I want the share of Zn replaced by Cd at which Zn2SeS (Pmn2_1) has a lattice parameter a of 4.22 Å, to within 0.02 Å. To find it, I run PBEsol calculations in VASP. Runs are only possible at 0, 25, 50, 75 and 100 %.

I start at 50 %, which gives 4.02 Å. Since the result is too low and a single run shows no direction, I add a run at 25 %. It yields 3.96 Å. This took the result further from the target. I go to 100 % on the other side and obtain 4.21 Å. This satisfies the tolerance, so no further run is needed.